We look among 9 crystals that contain sulfur for a transverse speed of sound of 1.5 km/s within 0.1 km/s, calculating one candidate after another with MACE-MPA-0 in MACE 0.3.16. Each candidate's mean nearest-neighbour distance, taken from earlier calculations, is listed below.

```
candidate          mean nearest-neighbour distance (Å)
Ni2SeS (R-3m)                                   2.3852
Zn6Te2SeS3 (Pmm2)                               2.4551
MgZn4S5 (I-4m2)                                 2.3724
HfPtSe2S2 (Imm2)                                2.4934
MgZn3Cd2S6 (P31m)                               2.4021
TaAu3Te2S2 (Cmm2)                               2.5037
AlIn3S6 (R3)                                    2.4881
Al2CdSO3 (R-3m)                                 2.0692
AlAgSiS4 (I-4)                                  2.2233
```

The choice is guided by earlier results for crystals that contain sulfur: a larger mean nearest-neighbour distance mostly means a lower transverse speed of sound.

AlAgSiS4 comes first and yields 2.4 km/s.

To come down, the search turns to a larger mean nearest-neighbour distance: Zn6Te2SeS3 (mean nearest-neighbour distance 2.4551 Å) yields 2.2 km/s.

The result is too high. HfPtSe2S2, with the larger mean nearest-neighbour distance of 2.4934 Å, follows and gives 1.5 km/s.

This matches 1.5 km/s within the tolerance, so this crystal is the one looked for.